This search looks for the share of C replaced by Si at which Nb2CO (Imm2) reaches a lattice parameter a of 3.36 Å, within 0.02 Å. I ran the calculations with PBEsol in VASP. My runs are restricted to a fixed set of settings, namely 0, 33.3, 66.7 and 100 %.

The first run, at 0 %, gave 2.92 Å. I started at the end of the available range and got a value that was too low. That leaves only the settings on one side, and I continued with 33.3 %, which gave 3.07 Å. A straight line through the last two runs reaches the target at about 98 %. The nearest available setting is 100 %, which gave 3.35 Å. The result lies within the tolerance of the target, so no further runs are needed.